### Al2GaInSb4 (Pmm2): finding the pressure that gives the wanted minimum direct gap

The minimum direct gap of Al2GaInSb4 (Pmm2) should come to 1.039 eV (tolerance 0.010 eV). The pressure is varied, and each setting is calculated with r2SCAN+D4 in VASP 6.6.1. All calculations start from structures relaxed with PBEsol. Runs can be done only at 0, 1, 2, 3 and 4 GPa.

At 3 GPa the result is 1.141 eV. With the value above target, the next run goes to 4 GPa to see the trend. It gives 1.161 eV. Wrong direction. The next run goes to the other side, 2 GPa, and gives 1.104 eV.

A straight line through the last two runs reaches the target at about -0.3 GPa. The nearest available setting is 0 GPa, which gives 0.958 eV. Straight-line estimate: 1.1 GPa. The run at 1 GPa, nearest to it, yields 1.044 eV. That is within the tolerance of the target, so the search stops here.